Screening crystals that contain niobium for a given formation energy

To find which of 10 crystals that contain niobium has a formation energy within 0.09 eV/atom of -1.59 eV/atom, I calculated the candidates in turn with PBE, using VASP.

From earlier calculations, the mean nearest-neighbour distance of each candidate is already known:

| candidate | structure | mean nearest-neighbour distance (Å) |
|---|---|---|
| Mg4NbInO8 | I-4 | 1.91 |
| Nb6SnPb | Pm-3 | 2.71 |
| ZrHfNbN3 | P-3m1 | 2.24 |
| NbMnFe4 | P-6m2 | 2.49 |
| Li4Ta3NbO12 | R3 | 1.95 |
| Nb2VN3 | P-62m | 2.14 |
| NbAg3Se4 | P-43m | 2.55 |
| LiNb2HO6 | R3 | 1.75 |
| Nb3Mn3Al2 | R3m | 2.62 |
| Ti4NbN5 | I4/m | 2.12 |

Among crystals that contain niobium, a larger mean nearest-neighbour distance has mostly gone with a higher formation energy in earlier results. I let that steer which candidate to try. The first crystal I calculated was Li4Ta3NbO12, which gave -2.70 eV/atom. Too low. Next I took ZrHfNbN3, whose mean nearest-neighbour distance is larger (2.24 Å), and got -1.51 eV/atom. So this is the crystal I was looking for, and I stopped after two runs.